## Finding the biaxial strain in the (0001) plane that gives Gd2O3 (P-3m1) its wanted volume per atom

This search asks at which biaxial strain in the (0001) plane Gd2O3 (P-3m1) reaches a volume per atom of 14.57 Å³, within 0.01 Å³. SevenNet with SevenNet-l3i5 supplies the values. Only the settings -1, -0.5, 0, +0.5 and +1 % are available for a run, and the search stays within them.

At -1 %, the first calculation yields 14.38 Å³. So far the value is too low. We know that stretching a crystal usually gives it more volume. This points to 0 % as the next setting, and it yields 14.50 Å³.

Drawing a straight line through the last two results, we expect the target at about +0.58 %. The closest setting we can use is +0.5 %, which yields 14.57 Å³. The search ends here, since the result matches 14.57 Å³ within the tolerance.